# Finding the strain along [110] under uniaxial stress that gives W7Mo (P-4m2) a wanted density

At which strain along [110] under uniaxial stress does the density of W7Mo (P-4m2) reach 17.814 g/cm³, within 0.010 g/cm³? This is answered with r2SCAN calculations in VASP 6.6.1. Only the following settings can be run: -2, -1, 0, +1 and +2 %.

Run 1 is at -2 %. It gives 17.871 g/cm³.

So far the result is too high. From physics we know that stretching a crystal usually lowers its density. Following that, the next run is at -1 %, which gives 17.814 g/cm³.

That is close enough to the target 17.814 g/cm³, and the search ends after two runs.